**Finding a crystal with the wanted density among crystals that contain sulfur**

Which of these 10 crystals that contain sulfur reaches a density of 4.17 g/cm³, within 0.10 g/cm³? We find out by running PBEsol in VASP on one candidate after another.

For each candidate we already know the mean atomic mass, shown in the table below.

```
candidate   structure  mean atomic mass (u)
LaScS3           P3m1                    56
AlGaS3            R32                    39
Hg5PbSe3S3         Cm                   129
TiNb2VS8         C2/m                    45
ZnGeCS           P3m1                    46
Ba2GeSe2S2     P2_1/m                    81
NiReS4           P2/m                    62
NaTlSb2S4        C2/m                    75
Al8SiCS2N4       Amm2                    24
Mg3ZnSeS3        Amm2                    39
```

We can use a trend from earlier results. For crystals that contain sulfur, the density is mostly higher where the mean atomic mass is higher.

The first candidate is ZnGeCS, and its density comes out as 5.05 g/cm³.

Since the result is above the target, we pick Al8SiCS2N4, with a lower mean atomic mass of 24 u. Result: 2.84 g/cm³.

Since the result is below the target, we pick TiNb2VS8, with a higher mean atomic mass of 45 u. Result: 4.18 g/cm³.

This is the crystal we were looking for, found after three runs.